This search asks at which strain along [1-100] under uniaxial stress the uniaxial stress of GaSe (P6_3/mmc) reaches -1.37 GPa, within 0.10 GPa. LDA calculations in CP2K 2026.2 answer it. Runs exist only at the following settings: -1.5, -0.75, +0.75 and +1.5 %.

Starting at -0.75 %, the calculation gives -0.71 GPa. The current value is too high, and more stretching needs more tensile stress. The search therefore continues with -1.5 %, where it finds -1.44 GPa. That matches the target of -1.37 GPa within the tolerance, and the search ends after two runs. Interpolating the results, we estimate that exactly -1.37 GPa occurs at about -1.428 %.